The task is to find which of 13 films that contain oxygen has an ionisation energy of 9.4 eV, within 0.1 eV. The ionisation energy is calculated with PBE0 in the unnamed plane-wave code, one candidate at a time. A word on the structures: they were relaxed with PBE before the calculations reported here. For each candidate, the band gap is already known from previous calculations, and the table below gathers them.

| candidate | crystal structure | film | band gap (eV) |
|---|---|---|---|
| ScPO4(100) | I-4 | 5.7 Å | 7.34 |
| MgCoO2(100) | Pmn2_1 | 6.6 Å | 3.74 |
| SrCaTi2O6(100) | I-42m | 10.9 Å | 4.85 |
| V2Cd2O7(110) | C2/m | 5.5 Å | 4.87 |
| MgGeO3(001) | C2/m | 22.9 Å | 3.79 |
| MgAlInO4(11-20) | R3m | 6.6 Å | 4.01 |
| FeSiO3(001) | C2/c | 7.5 Å | 1.99 |
| MgTiO3(11-20) | R-3 | 10.2 Å | 5.27 |
| Mg2CdO3(10-10) | P-3m1 | 10.8 Å | 1.45 |
| ZrTi3O8(100) | Cmmm | 9.9 Å | 3.73 |
| ZnCd3O4(010) | C2/m | 4.9 Å | 1.66 |
| ScAl2InO6(010) | P2_1/c | 5.1 Å | 4.51 |
| Sr2TiSnO6(100) | I4/m | 11.3 Å | 4.90 |

Earlier results for films that contain oxygen show that those with a larger band gap mostly have a higher ionisation energy. This guides the choice of the next candidate.

1. For Mg2CdO3(10-10), the first candidate, the calculation gives an ionisation energy of 4.5 eV.
2. Too low. Following the rule of thumb, we choose ScPO4(100), whose band gap of 7.34 eV is larger, and find 9.4 eV.

The result meets the target of 9.4 eV within the tolerance, and this crystal is the one sought.